For 9 crystals of space group Pmn2_1, the task is to find one whose band gap equals 1.7 eV within 0.1 eV, by calculating the band gap of single candidates in GPAW with PBEsol+D3(BJ). Prior to these calculations, the structures had been relaxed using PBEsol. Known values of the mean atomic mass for all candidates are given in the following table.

| candidate | mean atomic mass (u) |
|---|---|
| GaIn2Sb2As | 102.97 |
| HgSO4 | 49.44 |
| SrCaH4 | 21.96 |
| MgCdSe2 | 73.66 |
| CaPbH4 | 41.88 |
| Al2AsP | 39.96 |
| RbNaLi2O2 | 25.72 |
| SnSiO4 | 35.13 |
| BaCaH4 | 30.24 |

For crystals of space group Pmn2_1, earlier results indicate that the band gap is mostly smaller where the mean atomic mass is higher. The candidates are chosen on this basis. Starting with MgCdSe2, a value of 1.3 eV was obtained. To bring the value up, the next pick had a lower mean atomic mass. It was HgSO4, whose mean atomic mass was 49.44 u, and the result was 1.6 eV. The target of 1.7 eV is thereby met within the tolerance, and this crystal is identified as the one sought.